There are 12 crystals of two elements to choose from. We look for one with an elastic constant C44 of 61.0 GPa, within 4.0 GPa. The elastic constant C44 is calculated with RPBE in VASP 6.6.1, one candidate at a time. The volume per atom of each candidate was calculated earlier. The next table gives these values.

| candidate | structure | volume per atom (Å³) |
|---|---|---|
| ScBi | rock salt | 28.4 |
| TiO2 | rutile | 10.9 |
| SnTe | rock salt | 33.9 |
| ZnAu | CsCl type | 16.7 |
| CrN | rock salt | 9.2 |
| AlP | zinc blende | 21.2 |
| LiGa2 | fluorite | 18.8 |
| PbS | rock salt | 27.8 |
| SnO2 | rutile | 12.9 |
| SiGe | zinc blende | 22.6 |
| WN2 | P-6m2 | 9.8 |
| ZrN | rock salt | 12.3 |

We know something about crystals of two elements from earlier results. When their volume per atom rises, their elastic constant C44 mostly falls. So a candidate with a larger volume per atom likely has a lower elastic constant C44.

First comes WN2. The calculated elastic constant C44 is 222.4 GPa. Too high. We move to a larger volume per atom and choose SnTe (33.9 Å³). The result is 16.2 GPa. Draw a straight line through the last two points. It meets the target at a volume per atom of about 28.7 Å³. We take ScBi, with 28.4 Å³, which gives 19.5 GPa. The result is below the target. The next candidate should have a smaller volume per atom. We take SiGe, whose volume per atom is 22.6 Å³. It gives 64.9 GPa. This crystal meets the tolerance. The search ends after four runs.